Finding the pressure that gives AuSb2 (Pa-3) the wanted entropy at 298 K

To find at which pressure the entropy at 298 K of AuSb2 (Pa-3) comes to 43.37 J/(K·mol of atoms), within 0.10 J/(K·mol of atoms), we ran calculations with PBEsol in VASP. Runs are possible at 0, 2, 4 and 8 GPa and at no other setting.

At 0 GPa, the first calculation gives 44.74 J/(K·mol of atoms). The starting setting sat at the edge of what is available, and the value it produced is too high. That leaves only settings on one side. Running 4 GPa next gives 43.30 J/(K·mol of atoms).

That is within the accepted range of the target, so the search finishes here. An interpolation between the runs gives about 3.81 GPa as the setting for exactly 43.37 J/(K·mol of atoms).